Using SIESTA with PBE, we determined which pressure brings the change in volume per atom of Ni2Pt2Si3Ge (Pm) to -4.0 %, allowing a deviation of 0.2 %. Runs are available at 2.5, 5, 7.5 and 10 GPa and at no other settings.

The first run, at 5 GPa, gives -2.8 %. This is too high, and since a single run does not indicate which direction to take, a second run was performed at 2.5 GPa. It gives -1.4 %. A linear estimate based on the last two points places the target near 7.1 GPa. We therefore ran at 7.5 GPa, the closest setting available, and obtained -4.0 %. With the target of -4.0 % now matched within the tolerance, the search ends after three runs.